At which biaxial strain in the (0001) plane does the density of MgZn4O5 (R3m) reach 4.872 g/cm³, within 0.004 g/cm³? Calculations with SevenNet-0 in SevenNet are used to find out. Runs can be done only at -0.5, 0, +0.5 and +1 %, and at no other settings.

Run one is at 0 % and comes out at 4.903 g/cm³.

So far the result is too high, and stretching a crystal usually lowers its density. That points to +0.5 %, and the run there gives 4.874 g/cm³.

This is close enough to 4.872 g/cm³, and the search ends.